**Crystals that contain tin screened for a given density**

We searched 11 crystals that contain tin for one with a density of 3.88 g/cm³, within 0.30 g/cm³, calculating the density of each candidate in turn with r2SCAN in GPAW.

For all candidates, the mean atomic mass was available in advance, as listed in the following table.

| candidate | structure | mean atomic mass (u) |
|---|---|---|
| Cu2AgSn | Pm | 88.42 |
| TiTaSn2O6 | Pmm2 | 56.22 |
| SnPb2Te2Se | P-3m1 | 144.55 |
| HfPdSn | half-Heusler | 134.54 |
| SnPb3Se4 | P4/mmm | 132.02 |
| Ag2AuSn | P3m1 | 132.85 |
| Si5SnC6 | Cm | 27.60 |
| CdSnPbCl6 | P312 | 72.34 |
| Nb3Sn | Pm-3n | 99.36 |
| Mg2SnSe2S | I4mm | 59.55 |
| NbCoSn | half-Heusler | 90.18 |

Among crystals that contain tin, earlier results indicated that the density was mostly higher where the mean atomic mass was higher. The search was guided by this. First, TiTaSn2O6 was calculated, giving a density of 7.11 g/cm³. Since the value was too high, the next candidate had a lower mean atomic mass. This was Si5SnC6, with a mean atomic mass of 27.60 u, and it gave 4.08 g/cm³. This was the crystal we had been looking for, and the search ended there.